The ionisation energy is calculated with PBE in Quantum ESPRESSO for one candidate at a time, until one of 10 films that contain strontium gives 7.7 eV within 0.1 eV. All structures had been relaxed with PBEsol before the values were calculated. Values of band gap already calculated for the candidates are collected in the following table.

```
candidate,crystal structure,film,band gap (eV)
Sr4H7Br(001),–,"14 Å, Br at the surface",3.28
SrF2(111),fluorite,16.6 Å,6.48
Sr4H7F(001),–,"14 Å, F at the surface",2.97
Sr2MgH6(10-10),–,"9 Å, H at the surface",1.57
SrH2(001),–,"14 Å, H at the surface",2.99
SrZrO3(100),Pnma,11.6 Å,3.67
Sr2MgH5I(10-10),–,"9 Å, I at the surface",2.05
BaSrI2F2(11-20),R-3m,8.5 Å,3.37
SrTe(110),rock salt,18.7 Å,1.44
Sr4H7Cl(001),–,"14 Å, Cl at the surface",3.27
```

Earlier results for films that contain strontium show that those with a larger band gap mostly have a higher ionisation energy. This is used to guide the choice of candidates.

The search starts with BaSrI2F2(11-20), for which 5.6 eV is obtained.

Too low. A larger band gap is chosen next, that of SrF2(111) (6.48 eV), which yields 7.7 eV.

The search among the crystals ends here, since this one fulfils the condition.